Fermi velocity of NiRu3 (Pmmm) as a function of pressure

Goal: find the pressure at which NiRu3 (Pmmm) has a Fermi velocity of 3.861 ×10⁵ m/s, within 0.005 ×10⁵ m/s. We use PBEsol calculations in GPAW. Values are available at 0, 2.5, 5 and 7.5 GPa. Other settings have no entries.

We start at 7.5 GPa. This gives 3.895 ×10⁵ m/s. The first run used a setting at one end of the range. Its result was too high. Only settings on one side are left. The next run uses 2.5 GPa and gives 3.825 ×10⁵ m/s. A linear estimate from the last two runs gives about 5.1 GPa. We run at the nearest setting, 5 GPa, and get 3.861 ×10⁵ m/s. This matches the target of 3.861 ×10⁵ m/s within the tolerance. The search stops after three runs.